Reaching a target density of states near the Fermi level in VO (rock salt) by adjusting the share of O replaced by N

The question is at which share of O replaced by N the density of states near the Fermi level of VO (rock salt) reaches 0.770 states/eV per atom, within 0.020 states/eV per atom. Calculations with LDA in VASP 6.6.1 are used to answer it. The accessible settings are limited to 0, 50, 75 and 100 %.

The search begins at 0 %, which yields 1.141 states/eV per atom. The first run used an extreme setting, and its value was too high. Only settings on one side therefore remain. The next run uses 75 %. It gives 0.843 states/eV per atom. The last two runs define a straight line that meets the target at roughly 93 %. The setting 100 % lies closest to this. It gives 0.773 states/eV per atom. With this value the target is reached within the tolerance. The search is complete.